At which strain along [110] under uniaxial stress does the band gap of Al4SbAsP2 (P-42m) reach 1.122 eV, within 0.020 eV? I answer this with G0W0@PBE calculations in VASP 6.6.1. For the structures, I used the result of a relaxation with PBE done before these runs. The workflow only runs at a fixed set of settings, so I can choose among -3.6, -2.4, -1.2 and 0 % and no other values.

Starting at -1.2 %, I get 1.037 eV. The value is below the target. With a single run I cannot tell which direction raises it, so I try 0 % next and get 1.131 eV.

That is within the tolerance, so the search stops here. Between the runs, the value would pass exactly 1.122 eV near -0.11 %.